### Search of crystals that contain tin by net spin moment per atom

Goal: a net spin moment per atom of 0.360 μB, within 0.020 μB. Candidates: 9 crystals that contain tin. Method: HISS in the unnamed code, one candidate per run.

Earlier calculations provide the mean nearest-neighbour distance. The table shows it for each candidate.

| candidate | mean nearest-neighbour distance (Å) |
|---|---|
| CoNiPd4Sn2 (Pmmm) | 2.7299 |
| CoRu5Sn6 (C2/m) | 2.6580 |
| VSnO2 (R-3m) | 2.0998 |
| FeRu5Sn6 (C2/m) | 2.6590 |
| VSnO4 (Pmn2_1) | 1.9133 |
| MnRu5Sn6 (C2/m) | 2.6770 |
| VSnO4 (Cmmm) | 1.9262 |
| V6AlSn (Pm-3) | 2.2907 |
| HfVSn2O8 (Immm) | 1.9760 |

Earlier results for crystals that contain tin help here. In these, the net spin moment per atom is mostly larger when the mean nearest-neighbour distance is larger.

The calculation for VSnO4 (Pmn2_1) comes first. It gives a net spin moment per atom of 0.167 μB.

Below the target. The next candidate, V6AlSn, has a larger mean nearest-neighbour distance of 2.2907 Å. It gives 0.357 μB.

This crystal matches the target. The search ends.